Here the task was to find, among 11 films that contain iodine, a crystal with a surface energy of 0.631 J/m² (tolerance 0.020 J/m²). We worked through them one by one with PET-OMAD-S calculations in UPET 0.3.1.

Here is the mean nearest-neighbour distance for each candidate, as known from earlier calculations.

\begin{tabular}{lrrr}
\hline
candidate & crystal structure & film & mean nearest-neighbour distance (Å) \\
\hline
CuI(110) & zinc blende & 10.5 Å & 2.5331 \\
BaSrPI(11-20) & R3m & 6.9 Å & 3.0484 \\
PdPtSbI(11-20) & P3m1 & 4.2 Å & 2.6305 \\
BaIF(100) & P4/nmm & 9.2 Å & 2.8649 \\
Zn2PI(11-20) & P3m1 & 6.1 Å & 2.3588 \\
Li3ICl2(100) & I4/mmm & 3.9 Å & 2.4243 \\
Cs2SnI6(111) & Fm-3m & 20.0 Å & 3.1200 \\
LiI(110) & rock salt & 17.0 Å & 2.8346 \\
InAg2IN2(100) & I-4m2 & 4.3 Å & 2.2284 \\
CsI(110) & rock salt & 5.4 Å & 3.6251 \\
LuCuIN(11-20) & P3m1 & 7.4 Å & 2.1101 \\
\hline
\end{tabular}

Earlier work on films that contain iodine had shown that a larger mean nearest-neighbour distance mostly meant a lower surface energy, so we chose accordingly.

Our first calculation was for LuCuIN(11-20) and gave a surface energy of 0.676 J/m². It was too high, so we went for a crystal with a larger mean nearest-neighbour distance. That was InAg2IN2(100), at 2.2284 Å, and it came out at 0.618 J/m². So this crystal was the one, and the search ended.